Sr2NbRuO6 (I4/m): biaxial strain in the (001) plane required for a given density

Task: find the biaxial strain in the (001) plane at which Sr2NbRuO6 (I4/m) has a density of 5.81 g/cm³ (tolerance 0.01 g/cm³). Method: MACE-MPA-0, in MACE. Runs can be made only at -1.6, -0.8, 0, +0.8 and +1.6 %.

At 0 %, the first run gives 5.91 g/cm³. Result so far: too high. Known relation: stretching a crystal usually lowers its density. Next setting accordingly: +0.8 %. Value: 5.86 g/cm³. Estimate (straight line, last two runs): +1.60 %. Available setting closest to it: +1.6 %, with 5.81 g/cm³. The result lies within the tolerance around the target 5.81 g/cm³. The search stops after three runs.